A series of PET-OMat-S calculations with UPET was used to identify the biaxial strain in the (001) plane at which the density of HfTi3O8 (Cm) comes to 5.133 g/cm³, within 0.010 g/cm³. Calculations are available only at the following settings: -2, -1, 0, +1 and +2 %.

We began at -1 %, which yields 5.089 g/cm³.
Because stretching a crystal usually lowers its density, a value that is too low indicates on which side the target lies. The next run was therefore made at -2 % and yielded 5.134 g/cm³.
This lies within the tolerance of the target value, and the search therefore stops here.
Interpolated between the runs, exactly 5.133 g/cm³ would be attained at roughly -1.98 %.